Searching among films with (110) faces for a target ionisation energy

We screen 10 films with (110) faces for an ionisation energy of 6.316 eV, allowing 0.090 eV, with sequential PBE+D3 calculations in Quantum ESPRESSO. A preceding relaxation with PBE provides the crystal structures used here. Earlier calculations give the following values of band gap for the candidates.

```
candidate           crystal structure                    film  band gap (eV)
SiC(110)                  zinc blende        15.5 Å, H-capped            1.7
NaCl(110)                   rock salt                   8.0 Å            4.3
In2SbAs(110)                        –  9 Å, As at the surface            0.6
Cd2As2O7(110)                    C2/m                  16.7 Å            1.8
BAs(110)                  zinc blende                  15.3 Å            0.3
Sr3Ca6BiSb2P3(110)                  –  9 Å, Sb at the surface            0.3
InP(110)                  zinc blende                  10.5 Å            1.0
InSb(110)                           –  9 Å, Sb at the surface            0.7
SiS2(110)                       I-42d                  13.4 Å            2.5
AlCuS2(110)                     I-42d                   9.4 Å            1.5
```

In earlier results for films with (110) faces, crystals with a larger band gap mostly show a higher ionisation energy. The search relies on this trend.

For Sr3Ca6BiSb2P3(110), the first candidate, the calculation gives 3.557 eV. The value falls short of the target. We therefore choose NaCl(110), whose band gap is larger at 4.3 eV, and obtain 6.356 eV. This crystal fulfils the criterion, which concludes the search.